### Effective electron mass of crystals of space group P-4m2 that contain oxygen and selection of a candidate

A crystal with an effective electron mass of 0.205 mₑ, within a tolerance of 0.030 mₑ, is sought among 9 crystals of space group P-4m2 that contain oxygen. Calculations are performed one crystal at a time, with PBEsol in VASP.

Earlier calculations provide the band gap for every candidate, as shown below.

| candidate | band gap (eV) |
|---|---|
| Na3Ag3I2O2 | 0.44 |
| HfSiO4 | 2.21 |
| Zr2HfSiO8 | 1.75 |
| Li4Hf2SiGeO10 | 4.69 |
| Li4Ti2SiGeO10 | 3.46 |
| Hf3SnO8 | 2.61 |
| HfGeSn2O8 | 2.82 |
| Li4Zr2SiGeO10 | 4.54 |
| MgCdO2 | 1.00 |

For crystals of space group P-4m2 that contain oxygen, earlier results indicate that the effective electron mass is mostly larger where the band gap is larger. The candidates are chosen on this basis. A first calculation for Zr2HfSiO8 gave an effective electron mass of 0.395 mₑ. Since the value was above the target, MgCdO2 was tried next, with a smaller band gap of 1.00 eV. The result was 0.206 mₑ. This is within the tolerance of the target, so this crystal is the one sought, and the search was ended after two runs.